### A screen of crystals of space group Cmc2_1 by minimum optical phonon frequency

The goal was to find, among 10 crystals of space group Cmc2_1, a crystal with a minimum optical phonon frequency of 278.8 cm⁻¹, give or take 7.0 cm⁻¹. Candidates were calculated one by one with PBEsol in VASP.

Previous calculations supplied the starting point, namely the volume per atom of each candidate, listed here.

| candidate | volume per atom (Å³) |
|---|---|
| Ge2N2O | 13.8 |
| Li2GeO3 | 10.6 |
| Sc2AlN3 | 12.1 |
| LiSi2N3 | 9.7 |
| Li2SiO3 | 9.8 |
| HfSi2C3 | 11.7 |
| Li2PbO3 | 12.5 |
| B2O3 | 7.5 |
| K2SiO3 | 16.7 |
| Li2SnO3 | 11.9 |

Among crystals of space group Cmc2_1, a larger volume per atom had mostly gone together with a lower minimum optical phonon frequency in earlier results. The search made use of this. The search began with Sc2AlN3, which gave 214.6 cm⁻¹. With the result too low, the next pick was LiSi2N3, whose volume per atom was smaller at 9.7 Å³. It gave 252.3 cm⁻¹. Fitting a straight line to the two latest results gave a volume per atom of about 8.0 Å³. The nearest remaining candidate, B2O3 with 7.5 Å³, yielded 274.2 cm⁻¹. This was the crystal in question, since its value lay within the tolerance of the target.